Here the question is which of 16 crystals that contain lithium reaches an effective hole mass of 0.36 mₑ, give or take 0.09 mₑ. The effective hole mass is computed for one candidate at a time, with r2SCAN+D3(BJ) in the unnamed plane-wave code.

For each candidate, the band gap is available from earlier calculations:

```json
[
  {"candidate": "LiCuCl2 (R-3m)", "band gap (eV)": 2.590},
  {"candidate": "LiPO2 (P3m1)", "band gap (eV)": 1.758},
  {"candidate": "LiAsI4 (C2/m)", "band gap (eV)": 1.614},
  {"candidate": "LiBiO2 (P-6m2)", "band gap (eV)": 1.365},
  {"candidate": "Na3Li5Se4 (P-43m)", "band gap (eV)": 3.452},
  {"candidate": "LiIn2AgTe4 (I-4)", "band gap (eV)": 1.321},
  {"candidate": "LiIn2AgSe4 (I-4)", "band gap (eV)": 1.322},
  {"candidate": "LiAsO2 (P3m1)", "band gap (eV)": 2.090},
  {"candidate": "LiIn2AgS4 (I-4)", "band gap (eV)": 1.780},
  {"candidate": "Na2Li2Ta3NbO12 (R3)", "band gap (eV)": 3.830},
  {"candidate": "LiTaO2 (P6_3/mmc)", "band gap (eV)": 2.144},
  {"candidate": "LiGa2AgSe4 (I-4)", "band gap (eV)": 1.860},
  {"candidate": "Na7LiSe4 (P-43m)", "band gap (eV)": 2.852},
  {"candidate": "LiCuS (half-Heusler)", "band gap (eV)": 1.472},
  {"candidate": "LiScO2 (R-3m)", "band gap (eV)": 4.396},
  {"candidate": "Na2Li2TaNb3O12 (R3)", "band gap (eV)": 3.733}
]
```

Among crystals that contain lithium, a larger band gap has mostly gone with a larger effective hole mass in earlier results. This guides which candidate to try next.

1. Starting with LiPO2, we obtain 0.54 mₑ.
2. The result lies above the target, so we pick LiCuS, whose band gap of 1.472 eV is smaller. Its result is 0.53 mₑ.
3. This is too high, so we move to a crystal with a smaller band gap: LiIn2AgTe4, with 1.321 eV. It gives 0.30 mₑ.

This crystal therefore meets the target of 0.36 mₑ, and the search is complete.